Candidates: 8 films with (11-20) faces. Target ionisation energy: 5.946 eV, within 0.030 eV. Method: PBEsol in VASP, one candidate at a time.

The band gap of every candidate is known from earlier calculations. It is listed below.

| candidate | crystal structure | film | band gap (eV) |
|---|---|---|---|
| ScZnGaO4(11-20) | R3m | 8.2 Å | 2.515 |
| ScGa2InN4(11-20) | P3m1 | 6.7 Å | 1.504 |
| AlIn4As2P3(11-20) | R3m | 4.2 Å | 1.724 |
| Al2O3(11-20) | R3m | 9.1 Å | 3.322 |
| Cs2NaBr3(11-20) | P-3m1 | 9.5 Å | 3.862 |
| Zn2Cd2TeS3(11-20) | P3m1 | 10.1 Å | 1.169 |
| SrCaAl4Si4(11-20) | – | 8 Å, Ca at the surface | 0.451 |
| MgBeO2(11-20) | P3m1 | 7.5 Å | 3.449 |

Among films with (11-20) faces, a larger band gap mostly goes with a higher ionisation energy. Earlier results show this. The choice of candidate follows it.

1. The opening candidate, Al2O3(11-20), yields 6.736 eV.
2. Too high. AlIn4As2P3(11-20), with a smaller band gap of 1.724 eV, comes next. It yields 5.398 eV.
3. By a linear estimate, the target lies near a band gap of 2.378 eV. The next candidate is ScZnGaO4(11-20) (2.515 eV), the closest left. It gives 5.931 eV.

This is the crystal sought. The search ends after three runs.